**Worked example: the share of Te replaced by S at which InTe (single layer) reaches a given lattice parameter a**

Here the share of Te replaced by S is varied until the lattice parameter a of InTe (single layer) lies within 0.0200 Å of 4.0263 Å. Every run uses PBE and the program GPAW 26.7.0. Only the settings 0, 25, 50, 75 and 100 % can be computed. Intermediate values are not available.

A first calculation at 25 % yields 4.2569 Å. This is too high, and a single run cannot tell us which way to go, so a second run is made at 0 %. It gives 4.3658 Å. A linear estimate from the last two runs puts the target at roughly 78 %. The nearest setting we can use is 75 %, and there the result is 4.0287 Å. That result is close enough to the target of 4.0263 Å, and the search ends after three runs.